Among 11 crystals that contain cadmium, one with a minimum optical phonon frequency of 39.91 cm⁻¹, within 1.00 cm⁻¹, was sought. Each candidate was calculated in turn with PET-OMat-S in UPET.

For each candidate, the bulk modulus from earlier calculations is given here.

| candidate | bulk modulus (GPa) |
|---|---|
| BeCd4Te4Se (R3m) | 39.06 |
| Cd6Mo (Fm-3m) | 72.30 |
| Cd5Hg2S7 (R3m) | 52.17 |
| Cd3Hg3SeS5 (Cm) | 49.66 |
| MgSc2V2Cd (Cmmm) | 55.70 |
| ZnCdCu2O4 (Cm) | 108.16 |
| Zn2CdHgTe4 (I-4) | 37.93 |
| Cd2TeSe (P-4m2) | 39.56 |
| Cd3Pt3SnSb (Pm) | 70.68 |
| CdPb4Te4S (R3m) | 38.85 |
| Mg2ZnCd2Ni (F222) | 61.95 |

Among crystals that contain cadmium, a higher bulk modulus mostly went with a higher minimum optical phonon frequency in earlier results, and the search made use of this. The first calculation, for ZnCdCu2O4, gave a minimum optical phonon frequency of 55.08 cm⁻¹. To bring the value down, a lower bulk modulus was needed. Cd6Mo, with a bulk modulus of 72.30 GPa, came next and gave 39.80 cm⁻¹. This crystal met the target of 39.91 cm⁻¹ and was therefore the one sought.